Finding the biaxial strain in the (001) plane that gives Y2ZnRh (P4/mmm) the wanted in-plane stress

Using PBE in VASP, I searched for the biaxial strain in the (001) plane at which the in-plane stress of Y2ZnRh (P4/mmm) equals 3.598 GPa, within a tolerance of 0.300 GPa. As it stands, we can compute results at -3, -1.5, +1.5 and +3 % and at no other settings.

A first run at -1.5 % gave a value of -1.584 GPa. It is known that more stretching needs more tensile stress. As the value was too low, the next run used +1.5 %, and the result was 1.834 GPa. On a straight line through the two latest runs, the target falls at about +3.0 %. The run at +3 %, the closest available, gave 3.564 GPa. With this result the target is met within the tolerance, after three runs.